The question is which of 12 elemental crystals reaches a Young's modulus of 110.02 GPa within 3.00 GPa. Calculations with PET-MAD-S 1.6 in UPET address one candidate at a time.

For each candidate, the volume per atom is already available from earlier calculations. Values are listed below.

| candidate | structure | volume per atom (Å³) |
|---|---|---|
| Ag | fcc | 17.46 |
| Te | Pm-3m | 32.43 |
| Al | hcp | 16.01 |
| Ge | diamond | 23.01 |
| As | Pm-3m | 19.96 |
| Pd | P6_3/mmc | 14.94 |
| Sn | diamond | 35.62 |
| Al | fcc | 15.93 |
| S | Pm-3m | 17.06 |
| Ba | bcc | 62.97 |
| Mg | fcc | 22.91 |
| Sb | bcc | 26.83 |

The choice relies on earlier results for elemental crystals: where the volume per atom is larger, the Young's modulus is mostly lower.

1. Candidate 1, Al (fcc): Young's modulus 83.36 GPa.
2. That is too low. Next comes a crystal with a smaller volume per atom: Pd, at 14.94 Å³. It gives 111.19 GPa.

This crystal matches the target of 110.02 GPa. The search ends after two runs.